The biaxial strain in the (001) plane giving a mean nearest-neighbour distance of 2.4436 Å ± 0.0020 Å for Ga8SbAs6P (Pmm2) is sought. Runs are made with PBEsol in VASP 6.6.1. Runs are possible only at the following settings: -2, -1, 0, +1 and +2 %.

Run 1, at 0 %: 2.4365 Å.

The value so far is too low. Since stretching a crystal usually moves its atoms apart, the next setting was taken on the side this indicates: +2 %, which gave 2.4536 Å.

A straight line through the last two runs reaches the target at about +0.8 %. The nearest available setting, +1 %, gives 2.4450 Å.

This falls within the tolerance, so no further settings were tried.